### A crystal with the wanted band gap among crystals of space group Cm

We search 14 crystals of space group Cm for one with a band gap of 2.238 eV, give or take 0.090 eV, running r2SCAN in VASP for one candidate at a time. Before these calculations, another method, PBE, relaxes the crystal structures.

The table below gives the mean atomic mass, known in advance, for each candidate.

```
candidate   mean atomic mass (u)
MgZnCd4O6                   52.9
Ti2Si2SN4O                  25.6
Si2Ge3Sn5                   86.8
CuRh                        83.2
Mg3CdO4                     31.2
AlGa5Sb3P3                  69.5
Al2B2PN3                    18.6
MgZn3Cd2O6                  45.1
Nb2AsP                      72.9
Si5SnC2                     35.4
In2TeS                      97.3
In3SbAsP                    95.4
AlGa3In2P6                  54.3
KScHg2F8                    53.1
```

Earlier results for crystals of space group Cm show that those with a higher mean atomic mass mostly have a smaller band gap. This guides the choice of candidates. AlGa3In2P6 goes first, with a band gap of 1.444 eV. We need a higher value and turn to Mg3CdO4, with a lower mean atomic mass of 31.2 u. It returns 2.271 eV. That settles it. This crystal is the one sought, found after two runs.